# Finding a crystal with a set Debye temperature among crystals that contain tellurium

Target: a Debye temperature of 222.3 K, within 3.0 K. Candidates: 13 crystals that contain tellurium. Each is calculated in turn with PET-OMat-S+D3(BJ) in UPET. The mean atomic mass is available for all candidates. The table shows it.

\begin{tabular}{lrr}
\hline
candidate & structure & mean atomic mass (u) \\
\hline
Bi5As3Te6 & Pm & 145 \\
GaSb3Te5Se & Pm & 115 \\
Zn3TeS2 & P3m1 & 65 \\
Cd5TeSeS3 & Imm2 & 86 \\
Bi3SbTe5S & Cm & 142 \\
Zn3Cd3Te4S2 & Pm & 92 \\
MgAlSbTe & R3m & 75 \\
Mg5Zn3Te2Se6 & P1 & 65 \\
Mg2Cd2HgTe2Se3 & P1 & 97 \\
In2GeTe & I-42d & 107 \\
TeSe11 & C2 & 83 \\
Hg4Te3Se & P-43m & 158 \\
MnZnTe2 & Cm & 94 \\
\hline
\end{tabular}

Among crystals that contain tellurium, a higher mean atomic mass mostly goes with a lower Debye temperature. Earlier results show this. The search uses it as a guide.

1. The first candidate is Bi5As3Te6. Its Debye temperature comes out as 162.8 K.
2. The value lies below the target. So the next candidate should have a lower mean atomic mass. Mg2Cd2HgTe2Se3 is chosen, at 97 u. Its result is 167.6 K.
3. Too low. The next pick is Zn3TeS2, whose mean atomic mass is lower, at 65 u. It gives 281.2 K.
4. By a straight line through the last two points, the target needs a mean atomic mass of about 82 u. Of the remaining crystals, TeSe11 is closest with 83 u. It yields 185.8 K.
5. Linear estimate: mean atomic mass of about 76 u. Nearest remaining candidate: MgAlSbTe, at 75 u. Result: 224.8 K.

The tolerance is met. This crystal is the result of the search.